# Adjusting the biaxial strain in the (001) plane to reach a required band gap of Lu2Ti2O7 (Fd-3m)

The aim is to find the biaxial strain in the (001) plane that brings the band gap of Lu2Ti2O7 (Fd-3m) to 3.890 eV, with a tolerance of 0.010 eV. Runs were done with HSE06 in VASP. Prior to these calculations, the geometries were relaxed using another method, PBEsol. Calculations can be carried out at -3, -2, -1 and 0 % only.

A first calculation was made at -2 %, giving 3.992 eV. As the result is too high and the direction is not yet clear from one point, -1 % was tried as well. This gives 4.080 eV. A linear estimate from the last two runs puts the target at about -3.2 %. The closest setting available, -3 %, was used and gives 3.887 eV. That lies within the tolerance, and no further runs were needed.